Tuning the volume per atom of BaZr2PbO6 (Amm2) by pressure

We seek the pressure that brings the volume per atom of BaZr2PbO6 (Amm2) to 13.979 Å³. The tolerance is 0.050 Å³. Calculations use r2SCAN in GPAW. Calculations are available only at 0, 3, 6, 9 and 12 GPa.

Run one uses 0 GPa and gives 14.732 Å³. The current result is too high. It is known that pressure lowers the volume per atom. The search therefore moves to 6 GPa, which gives 14.192 Å³. A straight line through the last two runs reaches the target at about 8.4 GPa. The nearest available setting is 9 GPa. It gives 13.960 Å³. The tolerance is met, and the search ends here.